The question is at which biaxial strain in the (001) plane the product of resistivity and mean free path of AlRu (CsCl type) reaches 5.46 ×10⁻¹⁶ Ω m², within 0.01 ×10⁻¹⁶ Ω m². I answer it with PBEsol calculations in VASP. Only the following settings can be run: -3, -2, -1 and 0 %.

The first run, at 0 %, gives 5.55 ×10⁻¹⁶ Ω m². The first run was at the end of the setting range, and its value was too high. With only one direction left, I moved to -2 %, which gave 5.46 ×10⁻¹⁶ Ω m². This is close enough to the target of 5.46 ×10⁻¹⁶ Ω m², and the search ends after two runs.